## Selecting from crystals with the rock-salt structure by maximum zone-centre phonon frequency without LO shift

Which of 14 crystals with the rock-salt structure has a maximum zone-centre phonon frequency without LO shift of 187 cm⁻¹, within 20 cm⁻¹? We calculated the maximum zone-centre phonon frequency without LO shift with MS2 in GPAW, one candidate at a time. The candidates and their volume per atom, taken from earlier calculations, are given below.

```
candidate,volume per atom (Å³)
RbBr,41.7
MgO,9.3
RbCl,36.0
TaP,15.9
AgI,27.7
RbH,27.1
TaSi,16.7
AgBr,23.9
PbS,26.2
NaCl,21.8
KH,22.3
TaC,11.0
TlCl,32.6
HfN,11.5
```

We guided the choice by a trend seen in earlier results for crystals with the rock-salt structure. Those with a larger volume per atom mostly show a lower maximum zone-centre phonon frequency without LO shift. The first calculation, for MgO, gives 399 cm⁻¹. The result exceeds the target. NaCl, with its larger volume per atom of 21.8 Å³, gives 174 cm⁻¹. Its value matches 187 cm⁻¹ within the tolerance, so this crystal is the one we looked for.